At which biaxial strain in the (0001) plane does Mg6TeSeS4 (P3) have a volume per atom of 24.650 Å³, to within 0.050 Å³? We address this with PET-OMat-S calculations in UPET 0.3.1. The set of possible settings was limited to -3.6, -2.4, -1.2 and 0 %.

At -3.6 %, the calculation yields 24.311 Å³.

The result so far is too low. It is known that stretching a crystal usually gives it more volume. The next run therefore uses -2.4 %. It gives 24.671 Å³.

The result is within the tolerance. No further runs are needed.

An interpolation between the runs places an exact value of 24.650 Å³ near -2.47 %.